### Tuning PtS2 (CdI2 type) to a target band gap by way of the number of layers

Goal: find the number of layers at which the band gap of PtS2 (CdI2 type) reaches 1.75 eV, within 0.07 eV. Calculations with LDA in VASP answer this. Before these runs, all structures were relaxed using PBE+D3(BJ). We can run at 1, 2, 3 and 4 layers, nothing in between.

First run at 4 layers gives 0.34 eV. The first run used an extreme setting and gave a value that is too low, so only settings on one side remain. Next is 2 layers, which gives 0.69 eV.

The last change moved toward the target without reaching it, so 1 layer is next and gives 1.74 eV. Close enough to 1.75 eV, and the search stops here.